Candidates among crystals that contain oxygen for a chosen band gap

This entry records a search among 10 crystals that contain oxygen for one with a band gap of 4.39 eV, within 0.20 eV. Candidates are calculated one after another with PBE+D3, using VASP. The geometries come from an earlier relaxation with PBEsol. The mean atomic mass of each candidate is already known and is listed below.

| candidate | structure | mean atomic mass (u) |
|---|---|---|
| CdSO4 | Pmn2_1 | 35 |
| SiO2 | P4_12_12 | 20 |
| LaAlO3 | Imma | 43 |
| SiGeO4 | C2/m | 27 |
| KCaCO3F | P-6m2 | 23 |
| Sr2Ca2Sb2O | Imm2 | 74 |
| GaInO3 | R-3 | 47 |
| NaAlO2 | R-3m | 20 |
| MgZn2CdO4 | Amm2 | 41 |
| Ge3SnO8 | Cmmm | 39 |

Earlier results for crystals that contain oxygen show that those with a higher mean atomic mass mostly have a smaller band gap, which guides the choice of candidate.

First, SiGeO4 is calculated: 3.81 eV. The result falls short of the target, so a crystal with a lower mean atomic mass is needed. KCaCO3F, with 23 u, gives 4.49 eV. This is the crystal that matches 4.39 eV, so the search finishes here.